This section determines the strain along [100] under uniaxial stress required for Al2GaInN4 (Pm) to reach a volume per atom of 11.90 Å³ within 0.01 Å³. All runs were performed in VASP 6.6.1 at the PBEsol level. Calculations are available only at -0.75, 0, +0.75 and +1.5 %.

The first run, at 0 %, gave 11.87 Å³. It is known that stretching a crystal usually gives it more volume. Because the current value is too low, +0.75 % was chosen next, and it yielded 11.92 Å³. Between 0 % and +0.75 %, two adjacent settings, the target of 11.90 Å³ is crossed, but neither result is close enough to it. The nearest value is 11.92 Å³, for +0.75 %. By linear interpolation, the target would be reached at about +0.45 %.